Selecting among films that contain indium by surface energy

This section records a search among 11 films that contain indium for one with a surface energy of 0.88 J/m², with a tolerance of 0.04 J/m². Candidates are calculated one after another with PBE using VASP 6.6.1. The table below gives the mean nearest-neighbour distance of each candidate, taken from earlier calculations.

```
candidate          crystal structure    film  mean nearest-neighbour distance (Å)
Al5In(010)                      C2/m   4.5 Å                                2.946
ScZnInO4(11-20)                  R3m   8.6 Å                                2.011
AlGaInN3(11-20)                 P3m1   6.6 Å                                1.909
In2Cu(010)                      C2/m   8.9 Å                                2.644
InAlN2(110)                    I-42d  10.1 Å                                1.935
YSc2In2N5(010)                  Imm2   7.0 Å                                2.278
AlGa2InAs4(11-20)                R3m  10.3 Å                                2.496
GaIn2AsP2(010)                  Imm2   4.2 Å                                2.457
GaInSbP(11-20)                   R3m   4.3 Å                                2.477
Al4In(110)                    I4/mmm   6.3 Å                                2.904
GaIn2Sb3(100)                  I-4m2   4.6 Å                                2.751
```

Among films that contain indium, a larger mean nearest-neighbour distance has mostly gone with a lower surface energy in earlier results, and the choice of candidates is guided by this.

Beginning with InAlN2(110), the result is 1.71 J/m². This is too high, so the next candidate has a larger mean nearest-neighbour distance: In2Cu(010), with 2.644 Å. It gives 0.42 J/m². A linear estimate based on the last two results puts the required mean nearest-neighbour distance at about 2.391 Å. The nearest candidate left is GaIn2AsP2(010), with 2.457 Å, and the calculation gives 0.44 J/m². Since the result falls short of the target, ScZnInO4(11-20) is chosen next for its smaller mean nearest-neighbour distance of 2.011 Å. Its value is 0.99 J/m². The result is above the target, which points to a crystal with a larger mean nearest-neighbour distance. YSc2In2N5(010), whose mean nearest-neighbour distance is 2.278 Å, gives 0.89 J/m². This crystal matches the target within the tolerance and is the one sought.